We sought the pressure at which the band gap of La2HfPbO6 (R-3) reaches 2.441 eV to within 0.030 eV, using vdW-DF-cx calculations in SIESTA 5.4.2. The crystal structures used in these calculations had previously been relaxed with PBE. Runs are available at 0, 2, 4 and 8 GPa and at no other settings.

At 0 GPa, the initial run gave a value of 2.553 eV. An extreme setting was used for the first run, and its value exceeded the target. The remaining candidates therefore all lay to one side of it. Moving to 2 GPa gave 2.430 eV. The result is within the tolerance, and no further runs were needed. In total the search took two runs.